In this part I wanted to find out at which share of Pd replaced by Au the density of SrPd2Ge2 (I4/mmm) reaches 7.720 g/cm³, within 0.100 g/cm³. To answer this I ran calculations with PET-MAD-S 1.6 in UPET. My calculations are limited to the settings 0, 25, 50, 75 and 100 %.

I began with a run at 75 %, which gave 9.219 g/cm³. The value was above the target, but with only one run I did not know in which direction to change the setting. I therefore tried 25 % next and got 8.084 g/cm³.

Using the last two runs for a linear estimate, I expected the target at roughly 9 %. At 0 %, the closest setting I had, the result was 7.433 g/cm³. I found no setting that works. The neighbouring settings 0 % and 25 % give results on either side of 7.720 g/cm³, yet both are outside the tolerance. Of the two, 0 % comes closest with 7.433 g/cm³, and a linear estimate puts the target at about 11 %.